Which biaxial strain in the (001) plane gives GaIn3P4 (P-4m2) a mean nearest-neighbour distance of 2.486 Å, to within 0.001 Å? We find out by calculating with MACE-MPA-0+D3(BJ) in MACE 0.3.16. The runs are limited to -1.6, -0.8, 0, +0.8 and +1.6 %, and nothing in between.

Our first try is at −0.8 %, and it comes out at 2.492 Å. Right now we are too high. Here the physics helps: stretching a crystal usually moves its atoms apart. That points us to −1.6 %, which gives 2.486 Å. We are within the tolerance now, so we can stop. In total it takes two runs.